The pressure at which the mean nearest-neighbour distance of AlGaIn2O6 (R3) reaches 1.962 Å within 0.001 Å is sought. It is determined by SevenNet-0+D3(BJ) calculations with SevenNet. The settings available for runs are limited to 0, 2, 4, 6 and 8 GPa.

A first run is made at 0 GPa, giving 1.969 Å.

It is known that pressure usually brings the atoms closer together. With the current value too high, 2 GPa was therefore chosen next, and 1.962 Å was obtained. Since the target is reached within the tolerance, the search is complete.